For HfPtS4 (P2/m), the biaxial strain in the (100) plane is sought at which the volume per atom comes to 19.41 Å³, within 0.03 Å³. Each run is a calculation with vdW-DF-C09 in SIESTA. The set of settings at which calculations were possible is limited to -1, 0, +1 and +2 %.

At 0 %, the initial run yields 19.64 Å³. The search has so far produced a value that is too high. As stretching a crystal usually gives it more volume, the next run is made at -1 %, which returns 19.41 Å³. The calculation at -1 %, giving 19.41 Å³, meets the target, and no further runs are required.